I wanted to know at which biaxial strain in the (0001) plane the density of C (P6_3/mmc) would come to 2.26 g/cm³, within 0.01 g/cm³. This was worked out with rev-vdW-DF2 calculations in Quantum ESPRESSO 7.5. The only settings at which runs could be carried out were -1.2, 0, +1.2 and +2.4 %.

At 0 %, the first calculation gave 2.30 g/cm³.

At this point the value was too high. From physics, stretching a crystal usually lowers its density. Following this, +1.2 % was run next and gave 2.24 g/cm³.

No setting met the tolerance. Neighbouring settings 0 % and +1.2 % gave results on either side of 2.26 g/cm³, yet both were too far from it. Of the two, +1.2 % came closest with 2.24 g/cm³. Interpolating linearly between them gave an estimate of about +0.8 %.